Which of 14 crystals of two elements has a density of 4.71 g/cm³, within 0.20 g/cm³? I calculated the density for one candidate at a time, using PET-MAD-S 1.6 in UPET.

For every candidate, the mean atomic mass is known in advance:

| candidate | structure | mean atomic mass (u) |
|---|---|---|
| PtSi2 | Pnnm | 84 |
| RuTe2 | Pa-3 | 119 |
| MgTe | P6_422 | 76 |
| V2N | R-3m | 39 |
| GaBi | zinc blende | 139 |
| VO2 | rutile | 28 |
| GaP | R-3m | 50 |
| Al2S3 | P6_1 | 30 |
| InSn3 | Cu3Au type | 118 |
| Al2Cu | P4/mmm | 39 |
| BaAu2 | P6/mmm | 177 |
| NaPb | CsCl type | 115 |
| MoN | I4/mmm | 55 |
| ZrAg5 | P4/mmm | 105 |

Among crystals of two elements, a higher mean atomic mass has mostly gone with a higher density in earlier results. That guided the choice here. For PtSi2, the first candidate, the result is 8.71 g/cm³. Too high. I moved to a lower mean atomic mass with VO2 (28 u), which gives 4.78 g/cm³. This is the crystal in question. The search is finished after two runs.